Density screening across crystals that contain zinc

Among 13 crystals that contain zinc, I searched for a density of 2.5 g/cm³ within 0.2 g/cm³, running MACE-MPA-0 in MACE for one candidate at a time.

For guidance, the known mean atomic mass of every candidate is listed below.

```
candidate,mean atomic mass (u)
ZnCl2 (I-42d),45
Mg2ZnAu3 (R-3m),117
Mn4Zn3Au (P4/mmm),77
ZnCuSn4O10 (Amm2),48
Mn3Zn2Au (Cmmm),82
Zn2TeSe (P2),84
ZnCdO2 (P-4m2),52
Zn2PdPtO4 (R-3m),62
Zn3SiGe2P6 (C2),46
Zn5TeSeS3 (R3m),63
CaZnPt3O8 (R3m),63
Zn4Si3GeN8 (P1),33
Zn4TeS3 (P-43m),61
```

For crystals that contain zinc, previous results show a trend: higher mean atomic mass, mostly higher density. The choice of candidates follows it.

The first run, for Mg2ZnAu3, gives 10.4 g/cm³. Since the value is too high, a lower mean atomic mass is needed. ZnCl2, with 45 u, gives 2.5 g/cm³. That is close enough to 2.5 g/cm³ to be within the tolerance, so this crystal is the one sought.